This entry records the search for a crystal, among 9 crystals that contain germanium, with a band gap of 0.73 eV, within 0.05 eV. The band gap is calculated with r2SCAN+D3(BJ) in GPAW, one candidate at a time. All structures used here were previously relaxed with LDA.

For all candidates, the mean atomic mass is available in advance, as shown below.

| candidate | structure | mean atomic mass (u) |
|---|---|---|
| Ge9Sn | Cm | 77.24 |
| Ga2GeTe | R3m | 84.92 |
| LiGe3P3 | Pmc2_1 | 45.39 |
| GePbO4 | Pmn2_1 | 57.30 |
| KGe3P3 | Pmc2_1 | 49.99 |
| SiGe18Sn | Cm | 72.71 |
| SiGe9 | Cm | 68.18 |
| CsGe3P3 | Pmc2_1 | 63.39 |
| NaGe3P3 | Pmc2_1 | 47.69 |

In earlier results for crystals that contain germanium, those with a higher mean atomic mass have, for the most part, a smaller band gap. The selection of candidates takes this into account. SiGe18Sn is taken as the starting candidate, and its band gap is found to be 0.32 eV. With the value too low, GePbO4 is chosen next for its lower mean atomic mass of 57.30 u. The calculation returns 0.55 eV. This lies below the target. With its lower mean atomic mass of 49.99 u, KGe3P3 is calculated next and gives 1.24 eV. After three runs, the search is closed without a result. The rule used to select candidates, taken together with the values already computed, places the required mean atomic mass between 49.99 u and 57.30 u. No untried candidate lies in this range. Of the crystals examined, GePbO4 came nearest, with 0.55 eV.